Which biaxial strain in the (110) plane gives HfSi2SnO8 (I-4m2) the wanted band gap

I looked for the biaxial strain in the (110) plane at which the band gap of HfSi2SnO8 (I-4m2) comes to 2.62 eV, within 0.02 eV, using PBE in VASP 6.6.1. Runs are possible only at 0, +1, +2 and +3 %.

Starting at +3 % gives 2.23 eV. With the first run at the limit of the range giving a value that was too low, every remaining setting lies on one side of it. Next in line was +2 %, which gave 2.37 eV. Drawing a straight line through the last two results puts the target near +0.2 %. I ran the nearest setting, 0 %, and got 2.63 eV. This lies within the tolerance of the target, which ends the search.